## Choosing the pressure to tune the minimum direct gap of ZnTe (P6_3mc)

Using GPAW and GLLB-SC, we sought the pressure at which the minimum direct gap of ZnTe (P6_3mc) comes to 2.111 eV, with a tolerance of 0.020 eV. Relaxation of the structures was done earlier with HSE06. Runs are available only at 0, 1, 2 and 4 GPa.

A first calculation at 4 GPa yields 2.319 eV.

Since the first run was already at an end of the range and came out too high, all remaining settings lie on one side. 1 GPa is next and gives 1.995 eV.

A linear estimate from the last two runs puts the target at about 2.1 GPa, so we run the closest setting, 2 GPa, and get 2.110 eV.

The result is within tolerance, which ends the search after three runs.